Target: a Debye temperature of 227 K, within 4 K, among 12 crystals that contain cadmium. Method: LDA in CP2K, one candidate per run. Known values of the mean atomic mass for the candidates are as follows.

```json
[
  {"candidate": "ZnCd2S3", "structure": "Imm2", "mean atomic mass (u)": 64.4},
  {"candidate": "CdSe", "structure": "wurtzite", "mean atomic mass (u)": 95.7},
  {"candidate": "Zn2CdTe3", "structure": "P3m1", "mean atomic mass (u)": 104.3},
  {"candidate": "Cd2SeS", "structure": "R-3m", "mean atomic mass (u)": 84.0},
  {"candidate": "Cd2SeS", "structure": "Pmn2_1", "mean atomic mass (u)": 84.0},
  {"candidate": "Cs2CdSeSO6", "structure": "R3m", "mean atomic mass (u)": 53.2},
  {"candidate": "CdPbSeS", "structure": "R3m", "mean atomic mass (u)": 107.7},
  {"candidate": "LaCdHg2", "structure": "Heusler", "mean atomic mass (u)": 163.1},
  {"candidate": "Cd2HgSeS2", "structure": "P3m1", "mean atomic mass (u)": 94.8},
  {"candidate": "ZnCdSe2", "structure": "P3m1", "mean atomic mass (u)": 83.9},
  {"candidate": "Cd2Sn2TeSe3", "structure": "P4/mmm", "mean atomic mass (u)": 103.3},
  {"candidate": "Cs2CdS2O6", "structure": "R-3m", "mean atomic mass (u)": 48.9}
]
```

The choice of candidates is guided by a trend seen in earlier results for crystals that contain cadmium: where the mean atomic mass is higher, the Debye temperature is mostly lower.

We start with CdSe. Its Debye temperature comes out as 185 K.

Because the last result falls short of the target, ZnCd2S3 is taken next for its lower mean atomic mass of 64.4 u. Its result is 261 K.

The straight line through the two latest results reaches the target at a mean atomic mass near 78.4 u, so ZnCdSe2, at 83.9 u the nearest remaining choice, is calculated next. It gives 224 K.

This value satisfies the tolerance, and the search among the crystals stops with this one.